**Looking through crystals that contain niobium for a target Young's modulus**

Among 12 crystals that contain niobium, one with a Young's modulus of 63 GPa, within 10 GPa, is wanted. The calculations are done with PBE in the unnamed code, candidate by candidate.

For each candidate we already have the volume per atom from previous calculations:

| candidate | structure | volume per atom (Å³) |
|---|---|---|
| TaNbAsP | Imm2 | 16.78 |
| NbVW2 | C2/m | 15.90 |
| TiNb | Cmmm | 17.59 |
| Ca4NbAsS8 | C2/m | 23.59 |
| Ba4NbSbS8 | C2/m | 28.13 |
| TaNbRu2 | P4/mmm | 16.08 |
| LiZrNbCu | Pmm2 | 16.61 |
| Ti5Nb2N7 | C2/m | 9.94 |
| NbP | NiAs type | 16.23 |
| Ti2Nb3N5 | R-3m | 10.32 |
| TiNb | CsCl type | 17.43 |
| Li2NbVO6 | R-3 | 10.09 |

Earlier results for crystals that contain niobium show that those with a larger volume per atom mostly have a lower Young's modulus. We use this to guide the choice of the next candidate. The search starts with Li2NbVO6, which gives 242 GPa. The value lies above the target. We therefore choose a crystal with a larger volume per atom, namely TiNb (Cmmm) (17.59 Å³), which gives 100 GPa. That is too high. Moving to a larger volume per atom, we take Ca4NbAsS8, whose volume per atom is 23.59 Å³. Its result is 63 GPa. This crystal is the one we were looking for, so the search ends after three runs.